# Selection of crystals of space group I4/mmm that contain nickel by Young's modulus

The question addressed here is which of 8 crystals of space group I4/mmm that contain nickel has a Young's modulus of 185 GPa, within 4 GPa. The Young's modulus is calculated for one candidate at a time with PBE in VASP.

The table below lists the volume per atom of every candidate, taken from earlier calculations.

```
candidate,volume per atom (Å³)
Mn2NiPt,13.914
FeNi2,11.154
Ni,10.833
Ni2RuSi6,13.969
Fe2Ni,11.435
Na2NiO2,19.614
Ni2Pd,12.479
NiCuSn,15.165
```

The choice of candidates rests on earlier findings for crystals of space group I4/mmm that contain nickel, according to which their volumes per atom and Young's moduli mostly vary in opposite directions. The initial candidate, Na2NiO2, gives a value of 22 GPa. This result is too low, so a crystal with a smaller volume per atom is taken next: Ni2Pd, whose volume per atom is 12.479 Å³. It gives 190 GPa. The value lies above the target. The next candidate is therefore Mn2NiPt, with a larger volume per atom of 13.914 Å³, and its calculation yields 145 GPa. The search ended without a match. The results obtained and the rule that guided the search indicate that the sought crystal would have a volume per atom between 12.479 Å³ and 13.914 Å³, yet none of the remaining candidates falls within that range. The closest result was that of Ni2Pd, at 190 GPa.